At which share of Ge replaced by C does Si3Ge5 (P3m1) have a mean nearest-neighbour distance of 2.47 Å? A deviation of up to 0.03 Å is accepted. The search uses GFN1-xTB calculations run in tblite 0.8.0. Calculations can be performed at 0, 20, 60, 80 and 100 % and at no other setting.

A first run at 100 % gives 1.81 Å. The first run used a setting at one end of the range. Its result was too low. Only settings on one side now remain. The next run uses 60 %. It gives 1.92 Å. Moving on in the same direction, the next run is at 0 %. The result is 2.47 Å. This matches the target of 2.47 Å closely enough. The search ends.

The table below lists all runs described above, in the order in which they were made.

| share replaced (%) | mean nearest-neighbour distance (Å) |
|---|---|
| 100 | 1.81 |
| 60 | 1.92 |
| 0 | 2.47 |